**Matching a wanted elastic constant C13 among crystals that contain phosphorus**

Which of 10 crystals that contain phosphorus has an elastic constant C13 of 37.66 GPa, within 2.00 GPa? I calculated the elastic constant C13 with PET-OMAD-S in UPET 0.3.1, one candidate at a time. Earlier calculations already give the volume per atom of each candidate, and I have collected them in the table below.

| candidate | structure | volume per atom (Å³) |
|---|---|---|
| GaSbAsP | R3m | 26.60 |
| Al3GaAs3P | R3m | 22.21 |
| ZnBeGeSnP4 | I-4 | 19.59 |
| Ga3AsP2 | I-4m2 | 20.94 |
| K4PBr | R-3m | 39.52 |
| GaB2P3 | I-4m2 | 14.04 |
| Ca2PI | R-3m | 28.53 |
| In2PN | R3m | 20.17 |
| Al2GaPN2 | P3m1 | 13.60 |
| Ba2PI | R-3m | 39.01 |

Among crystals that contain phosphorus, earlier results suggest that a larger volume per atom mostly goes with a lower elastic constant C13. That gave me a way to choose.

I started with GaSbAsP, which gives 18.24 GPa.

The result is below the target, so I picked ZnBeGeSnP4, whose volume per atom is smaller at 19.59 Å³. It gives 56.97 GPa.

Fitting a straight line to the last two results suggests a volume per atom of about 23.09 Å³. The nearest remaining candidate, Al3GaAs3P with 22.21 Å³, gives 36.69 GPa.

This crystal fits the target of 37.66 GPa, and I stopped there after three runs.